### Screening crystals that contain tungsten by longitudinal speed of sound

Which of 12 crystals that contain tungsten has a longitudinal speed of sound of 4.48 km/s, within 0.10 km/s? Candidates are calculated one at a time with PBE using the unnamed code.

Each candidate has a known mean nearest-neighbour distance from previous calculations. The table shows these values.

| candidate | structure | mean nearest-neighbour distance (Å) |
|---|---|---|
| WMoN2 | P6_3/mmc | 2.1773 |
| HfWSi2 | P-6m2 | 2.6184 |
| W3MoO12 | Im-3m | 1.9109 |
| WMoSi2Ge2 | Cmmm | 2.6442 |
| NbWMo2 | Heusler | 2.7690 |
| HfWSiGe | Pmmm | 2.6624 |
| W2TeO9 | Cmmm | 1.9129 |
| VW2N3 | Amm2 | 2.1444 |
| TaW6Mo | R-3m | 2.7620 |
| W2MoSn6 | C222 | 2.9167 |
| TaW3 | R-3m | 2.7783 |
| W2MoN3 | Cm | 2.1662 |

For crystals that contain tungsten, earlier data link mean nearest-neighbour distance and longitudinal speed of sound in opposite directions. A larger mean nearest-neighbour distance mostly comes with a lower longitudinal speed of sound. The search follows this link.

First, WMoSi2Ge2 is calculated. It gives 6.62 km/s. The result is above the target. The next candidate should have a larger mean nearest-neighbour distance. That is W2MoSn6, at 2.9167 Å, which gives 4.49 km/s. This matches the target of 4.48 km/s within the tolerance. The search ends with this crystal.